Calculations with r2SCAN in the unnamed code are used to determine the volume per atom at which the pressure of NbAs (rock salt) comes to 3.3 GPa, within a tolerance of 0.5 GPa. In answering it, we can draw only on calculations at 17.451, 17.547, 17.814, 18.178, 18.275, 18.353, 18.405 and 18.542 Å³, the settings at which runs are possible.

We begin at 18.542 Å³, where the calculation yields -2.9 GPa. The result up to this point is too low. It is known that a smaller volume means a higher pressure, so the setting has to be shifted accordingly, and with 18.275 Å³ the calculation gives -0.3 GPa.

Drawing a straight line through the two latest results, we expect the target near 17.905 Å³. We therefore run at 17.814 Å³, the closest setting available, and obtain 3.2 GPa. This lies within the tolerance of the target, so the search ends here.